Calculations with PBEsol, run in VASP, were used to find the share of Ru replaced by Co that brings the volume per atom of HfRuB (P-62m) to 11.46 Å³, allowing a deviation of 0.06 Å³. For this question the available runs cover 0, 33.3, 66.7 and 100 % only.

A first calculation at 0 % returns 12.69 Å³. Too high at the extreme setting, so the next run moves inward. At 66.7 % the result is 11.89 Å³. The direction is right but the distance too short. At 100 %, further along, the value comes out at 11.45 Å³. This result lies within the tolerance, and the search ends. Between the runs, the value should pass through exactly 11.46 Å³ at about 99.2 %.